Searching among crystals of space group I4/m that contain oxygen for a crystal with a chosen density

Calculations at the PBEsol level in VASP 6.6.1 are used here to find, one by one, which of 10 crystals of space group I4/m that contain oxygen has a density of 6.11 g/cm³, within 0.06 g/cm³.

Below, each candidate is listed with its known mean atomic mass.

```json
[
  {"candidate": "Sr2RuPbO6", "mean atomic mass (u)": 58},
  {"candidate": "Sr2ZrHfO6", "mean atomic mass (u)": 54},
  {"candidate": "Zr4HfO10", "mean atomic mass (u)": 47},
  {"candidate": "La2GaRuO6", "mean atomic mass (u)": 54},
  {"candidate": "HfGeO3", "mean atomic mass (u)": 60},
  {"candidate": "Sr2CaMoO6", "mean atomic mass (u)": 41},
  {"candidate": "ZnGa2GeO6", "mean atomic mass (u)": 37},
  {"candidate": "Sr2HfNbO6", "mean atomic mass (u)": 54},
  {"candidate": "Mg2HfSnO6", "mean atomic mass (u)": 44},
  {"candidate": "YZr4O10", "mean atomic mass (u)": 41}
]
```

Among crystals of space group I4/m that contain oxygen, a higher mean atomic mass has mostly gone with a higher density in earlier results, and the choice here follows this.

For the first candidate, Sr2ZrHfO6, the density comes out at 6.61 g/cm³.

Since the result is too high, Zr4HfO10 is chosen next for its lower mean atomic mass of 47 u, and it gives 7.22 g/cm³.

The result for Zr4HfO10 moved away from the target, against the rule of thumb, so mean atomic mass is not all that counts. The search goes on. Since the result is above the target, ZnGa2GeO6 is chosen next for its lower mean atomic mass of 37 u. Its result is 5.71 g/cm³.

Too low. Next is Sr2CaMoO6, whose mean atomic mass of 41 u is higher, with a result of 4.97 g/cm³.

This moved away from the target. Clearly mean atomic mass is not the only factor, as Sr2CaMoO6 shows, and the search continues. Since the result is too low, Mg2HfSnO6 is chosen next for its higher mean atomic mass of 44 u, and it gives 6.14 g/cm³.

Being within the tolerance, this crystal concludes the search.